**Searching crystals that contain nitrogen for a target band gap**

This search covers 8 crystals that contain nitrogen. The goal is a band gap of 1.25 eV within 0.07 eV, and candidates are calculated one after another using LDA in SIESTA. Before these calculations, all structures had been relaxed with PBEsol. The table below gives the known mean atomic mass of each candidate.

```json
[
  {"candidate": "Hf3SiGe2N8 (C2/m)", "mean atomic mass (u)": 58.6},
  {"candidate": "ScIn2N3 (P-3m1)", "mean atomic mass (u)": 52.8},
  {"candidate": "Hf2AlN (R-3m)", "mean atomic mass (u)": 99.5},
  {"candidate": "Zr2RuN (P6_3/mmc)", "mean atomic mass (u)": 74.4},
  {"candidate": "ScAlB2N4 (P3m1)", "mean atomic mass (u)": 18.7},
  {"candidate": "ZrTaN2 (C2/m)", "mean atomic mass (u)": 75.0},
  {"candidate": "HfTiNb2N4 (P2/m)", "mean atomic mass (u)": 58.5},
  {"candidate": "Sc2BN3 (P6_3mc)", "mean atomic mass (u)": 23.8}
]
```

For crystals that contain nitrogen, previous results indicate that the band gap mostly falls as the mean atomic mass rises: a higher mean atomic mass tends to mean a smaller band gap. The choice of candidate follows this trend.

The first candidate is Sc2BN3, and its band gap comes out at 2.35 eV.

Since the value is too high, the next choice is ScIn2N3, whose mean atomic mass of 52.8 u is higher. It yields 1.24 eV.

This is close enough to the target, and the search among the candidates ends here after two runs.